The question here is which pressure brings the lattice parameter a of CaF2 (fluorite) to 5.189 Å within 0.010 Å, and we address it with LDA in SIESTA 5.4.2. Runs were possible at 0, 5, 10 and 20 GPa and at no other settings, which limits the question to these points.

Starting at 0 GPa, the calculation returns 5.338 Å.

The value so far was too high. Because pressure usually shortens the lattice parameters, the next run used 5 GPa, which gave 5.259 Å.

A straight line through the last two runs reaches the target at about 9.4 GPa. The nearest available setting is 10 GPa, which gives 5.195 Å.

The result falls within the tolerance, which ends the search after three runs.